The target was an elastic constant C12 of 29.9 GPa, within 6.0 GPa, among 13 crystals with the bcc structure. Each candidate was calculated separately with PET-MAD-S 1.6 in UPET 0.3.1. The mean nearest-neighbour distance of each candidate was known from earlier calculations and is listed in the table below.

| candidate | mean nearest-neighbour distance (Å) |
|---|---|
| Cr | 2.459 |
| Li | 3.028 |
| Mg | 3.080 |
| Pd | 2.694 |
| Rb | 4.956 |
| In | 3.250 |
| K | 4.609 |
| Au | 2.850 |
| W | 2.746 |
| Cs | 5.345 |
| Tl | 3.410 |
| Mo | 2.738 |
| Ta | 2.866 |

In earlier results for crystals with the bcc structure, those with a larger mean nearest-neighbour distance had mostly shown a lower elastic constant C12. The candidates were selected on this basis. First, Pd was calculated, giving 181.9 GPa. The result exceeded the target, and Rb, whose mean nearest-neighbour distance was 4.956 Å, was chosen for its larger mean nearest-neighbour distance. It gave 2.6 GPa. A linear estimate through the last two results suggested a mean nearest-neighbour distance near 4.612 Å. The nearest remaining candidate, K at 4.609 Å, yielded 3.2 GPa. This was too low, so a crystal with a smaller mean nearest-neighbour distance came next: Tl, with 3.410 Å. It gave 26.3 GPa. This was the crystal that had been looked for, and the search ended.